Which of the crystals that contain chlorine has the wanted maximum zone-centre phonon frequency without LO shift

The task is to find, among 11 crystals that contain chlorine, one whose maximum zone-centre phonon frequency without LO shift equals 250 cm⁻¹ within 10 cm⁻¹. Calculations with PET-OMat-S+D3(BJ) in UPET 0.3.1 are done one candidate at a time. Each candidate's volume per atom is available from earlier calculations. These values appear in the table that follows.

```
candidate            volume per atom (Å³)
Rb2SnPbCl6 (P4/mmm)                 34.98
K2BrCl (R-3m)                       33.02
Ti2BrN2Cl (Pmm2)                    17.24
CdHgCl4 (C2/m)                      25.70
TaInCl8 (P2)                        27.82
NiICl (R3m)                         23.19
Lu2PBrCl2 (P2/m)                    29.98
Ca3BiCl3 (Pm-3m)                    30.40
ZnCdNCl (P3m1)                      19.96
CsRbAl2BrCl5 (Imm2)                 28.85
TaAlCl8 (P2)                        28.14
```

The choice is guided by a trend. For crystals that contain chlorine, those with a larger volume per atom mostly show a lower maximum zone-centre phonon frequency without LO shift.

The starting candidate is K2BrCl. The value obtained is 152 cm⁻¹.

Too low. We move to a smaller volume per atom and select Lu2PBrCl2, with 29.98 Å³. There the value is 378 cm⁻¹.

A linear estimate from the last two results points to a volume per atom near 31.70 Å³. The closest candidate left is Ca3BiCl3, with 30.40 Å³. Its value is 253 cm⁻¹.

The result matches the target of 250 cm⁻¹. This crystal is the one sought.